### Screening of crystals that contain rhodium by maximum zone-centre phonon frequency without LO shift

Candidates: 12 crystals that contain rhodium. Wanted: a maximum zone-centre phonon frequency without LO shift of 193.8 cm⁻¹, tolerance 8.0 cm⁻¹. The maximum zone-centre phonon frequency without LO shift is computed candidate by candidate with PBE in GPAW. The table lists the mean atomic mass of all candidates, known beforehand.

| candidate | mean atomic mass (u) |
|---|---|
| Cd2AgRh (Heusler) | 109 |
| CrRh3 (Cu3Au type) | 90 |
| Pt2Rh (CdI2 type) | 164 |
| Co2Rh (CdI2 type) | 74 |
| CuRh (CsCl type) | 83 |
| CuRh2Sn (Heusler) | 97 |
| RhTe2 (CdI2 type) | 119 |
| ZnRhIrGe (F-43m) | 108 |
| Rh2SiGe (Pmn2_1) | 77 |
| Al2Rh (P4/mmm) | 52 |
| InRh (CsCl type) | 109 |
| MgRh (CsCl type) | 64 |

The search relies on earlier results for crystals that contain rhodium. In these, the maximum zone-centre phonon frequency without LO shift is mostly lower where the mean atomic mass is higher.

The search starts with RhTe2, which gives 180.5 cm⁻¹. The value is too low, so the search moves to a lower mean atomic mass. Cd2AgRh has 109 u, and its result is 153.0 cm⁻¹. The rule of thumb fails for Cd2AgRh. Other factors besides the mean atomic mass matter. The search continues. Since the value is too low, the next choice is CrRh3, with a lower mean atomic mass of 90 u. The calculation returns 222.3 cm⁻¹. By a straight line through the last two points, the target lies at a mean atomic mass of about 98 u. The next pick is CuRh2Sn (97 u), which gives 197.3 cm⁻¹. This is the crystal that was looked for. The search ends here.